Solution: choosing among films that contain gallium by electron affinity

The task is to find, among 11 films that contain gallium, a crystal whose electron affinity is 3.5 eV to within 0.1 eV. The electron affinity is computed with PBE+D3(BJ) in VASP 6.6.1, one crystal after another. Before the calculations, all structures were relaxed with a different method, PBE.

Earlier calculations give the band gap of each candidate, as listed in the table below.

```
candidate          crystal structure    film  band gap (eV)
Ga2InBiAs2(11-20)               P3m1   8.6 Å          0.532
GaInSb2(11-20)                   R3m  11.4 Å          0.456
AlGaPN(11-20)                    R3m   8.7 Å          0.269
AlGa2P3(010)                    Imm2  11.7 Å          1.179
Ga3Sb2As(010)                   Imm2  12.9 Å          0.316
NaGaSe2(101)                  I4/mcm   7.4 Å          1.929
Al2GaAs3(100)                   Imm2   6.1 Å          0.347
AlGa2SbAs2(010)                 Imm2  18.8 Å          0.565
Al2Ga2InAs5(010)                  Cm   8.2 Å          1.143
GaInAs2(11-20)                   R3m   8.4 Å          0.924
Na2LiGaAs2(110)                 Cmce  13.9 Å          0.709
```

Previous results for films that contain gallium indicate that the electron affinity is mostly smaller when the band gap is larger. That helps us choose among the candidates.

1. For GaInAs2(11-20), the first crystal we calculate, the electron affinity is 4.0 eV.
2. That is too high, so the next candidate has a larger band gap: AlGa2P3(010), with 1.179 eV. It gives 4.3 eV.
3. Against the expected trend, AlGa2P3(010) takes us further from the target. The band gap alone does not decide the outcome, and we go on. We need a larger band gap and take NaGaSe2(101), with 1.929 eV. It returns 3.5 eV.

So this is the crystal we were looking for.